Among 15 films that contain antimony, one with a work function of 4.590 eV (tolerance 0.040 eV) is sought. The work function is calculated candidate by candidate using PBE in SIESTA.

Previously calculated values of the mean nearest-neighbour distance are as follows for each candidate.

```
candidate        crystal structure                     film  mean nearest-neighbour distance (Å)
LuScBiSb(11-20)                  –   9 Å, Bi at the surface                               2.9374
MnSb3P(110)                      –    8 Å, P at the surface                               2.5199
CuAuSb(100)                      –   8 Å, Au at the surface                               2.6877
MnNiSb(110)           half-Heusler                    4.2 Å                               2.4310
SnSb(001)                        –   9 Å, Sn at the surface                               3.0327
Sn4Sb(001)                       –   8 Å, Sb at the surface                               3.0944
MgZrSb2(11-20)                R-3m                    8.1 Å                               2.8846
Zr3PbSb2(001)                    –   8 Å, Pb at the surface                               2.9277
Cu2Sb(100)                       –   8 Å, Cu at the surface                               2.5634
MnSb4(110)                       –   8 Å, Sb at the surface                               2.7541
Ni3Sn2Sb2(110)                C2/m                    7.7 Å                               2.5707
CuAgSb(100)                      –   8 Å, Ag at the surface                               2.6837
BiSb3(0001)                      –  15 Å, Bi at the surface                               2.9713
GeSb3(0001)                      –  15 Å, Ge at the surface                               2.8694
Ga3Sb2N(110)                     –   13 Å, N at the surface                               2.3765
```

For films that contain antimony, previous results suggest that the work function is mostly smaller when the mean nearest-neighbour distance is larger, and the candidates are chosen with this in mind.

1. The first candidate is MnSb4(110), with a work function of 4.539 eV.
2. This is too low, so a crystal with a smaller mean nearest-neighbour distance is tried next: CuAuSb(100), whose mean nearest-neighbour distance is 2.6877 Å. It gives 4.427 eV.
3. The result for CuAuSb(100) moved away from the target, against the rule of thumb, so the mean nearest-neighbour distance is not all that counts. As the result is too low, the search moves to a smaller mean nearest-neighbour distance, choosing Ni3Sn2Sb2(110) (2.5707 Å). This gives 4.283 eV.
4. Ni3Sn2Sb2(110) goes against the expected trend, moving the result away from the target. Other factors besides the mean nearest-neighbour distance must matter. As the result is too low, the search moves to a smaller mean nearest-neighbour distance, choosing Ga3Sb2N(110) (2.3765 Å). This gives 4.587 eV.

This crystal is therefore the one that was looked for, and no further candidates need checking.